Of 12 sheets that contain zirconium, the aim was to identify one with an effective hole mass of 0.54 mₑ, to within 0.01 mₑ. The effective hole mass was obtained with r2SCAN+D3(BJ) in VASP 6.6.1, candidate by candidate.

Values of the band gap for all candidates came from earlier calculations and are shown below.

| candidate | form | band gap (eV) |
|---|---|---|
| ZrSeS | 5 layers | 0.811 |
| ZrHf2Te2S4 | 2 layers | 0.718 |
| ZrHfS4 | single layer | 1.544 |
| ZrMo2O8 | 2 layers | 3.642 |
| ZrSn2S6 | single layer | 1.352 |
| ZrHf2TiS8 | 2 layers | 0.950 |
| ZrHf2Se6 | 2 layers | 0.827 |
| ZrHfSe2S2 | single layer | 1.067 |
| ZrHfSn2S8 | 2 layers | 1.605 |
| ZrBrN | single layer | 2.252 |
| Zr2Se3S | 2 layers | 0.824 |
| Zr2HfSnS8 | single layer | 1.306 |

For sheets that contain zirconium, a larger band gap had mostly coincided with a larger effective hole mass in earlier results, so candidates were selected with this in mind.

The search began with ZrHfS4, which gave 0.27 mₑ. The result was too low. A candidate with a larger band gap was therefore chosen, ZrHfSn2S8 at 1.605 eV, and it gave 0.43 mₑ. To bring the value up, the search moved to a larger band gap: ZrBrN, with 2.252 eV, gave 0.53 mₑ. It was thus the crystal the search had aimed at, and no further candidates were examined.